Matching a target mean nearest-neighbour distance within crystals of space group R-3m that contain carbon

This section searches 11 crystals of space group R-3m that contain carbon for a mean nearest-neighbour distance of 2.3522 Å, with a tolerance of 0.0100 Å. The mean nearest-neighbour distance is calculated for each candidate in turn, with optB88-vdW in VASP 6.6.1.

For each candidate, the mean atomic mass is already known:

```
candidate  mean atomic mass (u)
Hf2Ta3C5                     96
Al4C3                        21
Hf2CN                        96
TaVC2                        64
HfTaC2                       96
ZrVC2                        42
C                            12
ZrHfC2                       73
TaNbC2                       74
HfTiC2                       63
Hf2BC                        95
```

In earlier results for crystals of space group R-3m that contain carbon, mean atomic mass and mean nearest-neighbour distance have mostly risen together, a higher mean atomic mass going with a larger mean nearest-neighbour distance. This helps decide which candidate to try. For the first candidate, ZrVC2, the result is 2.1856 Å. To bring the value up, a crystal with a higher mean atomic mass is chosen: HfTiC2, at 63 u. It gives 2.2325 Å. Too low, so TaNbC2 is tried next, with a higher mean atomic mass of 74 u. Its result is 2.2406 Å. The value falls short of the target. Next is Hf2BC, which has a higher mean atomic mass (95 u), and it gives 2.3480 Å. With this result the target is met, and the search among the crystals is complete.